Our task is to find the pressure at which KLiTa2O6 (R32) has a mean nearest-neighbour distance of 2.0720 Å, within 0.0020 Å. Calculations with PBEsol, run in the unnamed plane-wave code, will answer it. The choice is restricted to 0, 2, 4 and 8 GPa, since these are the only settings at which a run can be made.

We begin at 8 GPa and obtain 2.0304 Å. So far the value is too low. Physics gives a clear hint here: pressure usually brings the atoms closer together. Following that hint, we move to 2 GPa and obtain 2.0594 Å. The last two points, joined by a straight line, reach the target at about -0.6 GPa. At 0 GPa, the nearest setting, the result is 2.0715 Å. We have our answer: 0 GPa, giving 2.0715 Å. It took three runs to get there.